Which of the films that contain rhodium has the wanted density of states near the Fermi level

The search covers 12 films that contain rhodium. Goal: a density of states near the Fermi level of 2.022 states/eV per atom, within 0.050 states/eV per atom. Each candidate is run separately with PBE in Quantum ESPRESSO.

Below, the mean nearest-neighbour distance of each candidate, taken from earlier calculations.

```
candidate      crystal structure                     film  mean nearest-neighbour distance (Å)
PtRh2(001)                     –  12 Å, Pt at the surface                                 2.69
Al2CoRh(110)              P4/mmm                    6.2 Å                                 2.49
Rh3Ge2As(001)                  –  10 Å, As at the surface                                 2.47
CuRh(0001)                     –   8 Å, Rh at the surface                                 2.52
CoRh(10-10)                 R-3m                    4.6 Å                                 2.46
RhRu(11-20)                 R-3m                    8.1 Å                                 2.57
Al4CuRh(100)                I422                   12.1 Å                                 2.51
Rh3Ge2Sb(100)                  –   9 Å, Sb at the surface                                 2.52
PtRh(11-20)                 R-3m                    6.9 Å                                 2.64
RhGe(100)                      –   9 Å, Ge at the surface                                 2.47
Rh2Mo(11-20)                   –   8 Å, Mo at the surface                                 2.60
LaRhGe3(100)                I4mm                    8.9 Å                                 2.60
```

Among films that contain rhodium, those with a larger mean nearest-neighbour distance mostly have a higher density of states near the Fermi level, according to earlier results. The choice follows that. A first run on RhGe(100) returns a density of states near the Fermi level of 0.666 states/eV per atom. Too low. A crystal with a larger mean nearest-neighbour distance comes next: PtRh(11-20), at 2.64 Å. It gives 1.991 states/eV per atom. That matches 2.022 states/eV per atom within the tolerance, so this is the crystal.